Crystals that contain niobium: selection by mean nearest-neighbour distance

Sought: a crystal, out of 11 crystals that contain niobium, whose mean nearest-neighbour distance is within 0.030 Å of 2.764 Å. Method: PBEsol. Program: GPAW 26.7.0. One candidate per run. Candidates and their known mean atomic mass:

```
candidate          mean atomic mass (u)
TiNbC2 (R-3m)                        41
NbSi2BiO8 (I-4m2)                    41
NbMo3 (Fm-3m)                        95
Hf3NbS8 (I-42m)                      74
NbW4C5 (P-6m2)                       89
YTi2NbO8 (I-4)                       34
Nb6C2N (P312)                        66
NbAlC2 (P3m1)                        36
NbAl10Mo (P312)                      38
Nb3Co3SiGe2 (P-6)                    70
TiTa2Nb2C5 (R-3m)                    66
```

The selection uses a trend seen in earlier results for crystals that contain niobium: a higher mean atomic mass mostly comes with a larger mean nearest-neighbour distance.

TiTa2Nb2C5 is taken first. Result: 2.202 Å. Since the result falls short of the target, the search turns to NbMo3, whose mean atomic mass is higher, at 95 u. Its result is 2.735 Å. This crystal satisfies the tolerance for the target value 2.764 Å, which ends the search after two runs.